**A screen of crystals that contain magnesium by minimum direct gap**

Among 12 crystals that contain magnesium, the question is which has a minimum direct gap of 0.665 eV, within 0.100 eV. To answer it, candidates are calculated in turn with LDA in Quantum ESPRESSO 7.5. Before these calculations, the structures had been relaxed with another method, PBEsol. The following table gives the known mean atomic mass of every candidate.

| candidate | structure | mean atomic mass (u) |
|---|---|---|
| Mg4CdS5 | R3m | 36.99 |
| Mg3Cd5O8 | Pm | 47.68 |
| MgO | P4_2/mnm | 20.15 |
| MgZn2Cd3S6 | P3m1 | 57.05 |
| Mg3Al2O6 | R3m | 20.26 |
| MgZnO2 | Pmn2_1 | 30.42 |
| Mg3Cd3P4 | P-42m | 53.40 |
| MgZnO2 | I-42d | 30.42 |
| MgSc2Ga2CdO8 | Pm | 35.29 |
| Sr2MgWO6 | Fm-3m | 47.94 |
| KMgAs | P4/nmm | 46.11 |
| NaMgAs | P4/nmm | 40.74 |

For crystals that contain magnesium, previous results suggest a simple guide: where the mean atomic mass is higher, the minimum direct gap is mostly smaller. The candidates are picked with this in mind.

The first calculation, for Mg3Al2O6, gives a minimum direct gap of 3.673 eV. The value is too high. A higher mean atomic mass should help, so Mg3Cd3P4 (53.40 u) is next. Its result is 0.289 eV. Joining the last two results by a straight line, the target falls at a mean atomic mass of roughly 49.72 u. Among those left, Sr2MgWO6 with 47.94 u is nearest, and its result is 2.921 eV. After three runs, the search ends without a match. The results so far and the rule that guided the search place the wanted crystal at a mean atomic mass between 47.94 u and 53.40 u, yet none of the untried candidates falls in that range. The closest result was that of Mg3Cd3P4, at 0.289 eV.